For YHF (half-Heusler), the goal is a density of 4.92 g/cm³ within 0.03 g/cm³, and the pressure that gives it is sought through optB86b-vdW calculations in VASP. Only the settings 0, 4, 8 and 12 GPa were available for the runs.

At 0 GPa, the first run yields 4.64 g/cm³. So far the result is too low, and because pressure raises the density, the search moves to 8 GPa. There the calculation gives 4.99 g/cm³. Since the results at 0 GPa and 8 GPa bracket the target, 4 GPa is tried next and gives 4.82 g/cm³. The search ends without a match. Settings 4 GPa and 8 GPa are neighbours and their results bracket 4.92 g/cm³, yet both fall outside the tolerance. Of the two, 8 GPa comes closest at 4.99 g/cm³. Linear interpolation puts the target at about 6.4 GPa.